Using PET-OMat-S in UPET, we searched for the biaxial strain in the (001) plane at which the density of MnFe2Ni6Pd3 (Pmm2) equalled 9.297 g/cm³ within 0.009 g/cm³. Only 0, +0.8, +1.6 and +2.4 % were open to calculation, so the answer had to be chosen from among these values.

The first run, at +2.4 %, gave 9.181 g/cm³. The result so far was too low. Since stretching a crystal usually lowers its density, the next run used +1.6 %, which gave 9.237 g/cm³. The linear estimate from the last two runs was about +0.74 %. The closest setting available was +0.8 %, and it gave 9.295 g/cm³. The value was within the tolerance of the target, which ended the search.